We look for the share of Se replaced by S that brings the transverse speed of sound of CdSe (wurtzite) to 1.78 km/s (tolerance 0.01 km/s), calculating with PET-OMAD-S in UPET. The available settings are 0, 25, 50, 75 and 100 %, and no others.

Run one is at 0 % and yields 1.59 km/s. We started at the end of the range, and the result came out too low. That leaves settings on one side only. Next is 50 %, which gives 1.71 km/s. Going by a straight line through the last two results, the target should be near 79 %. At 75 %, the nearest setting, we get 1.78 km/s. Good enough. The search is finished.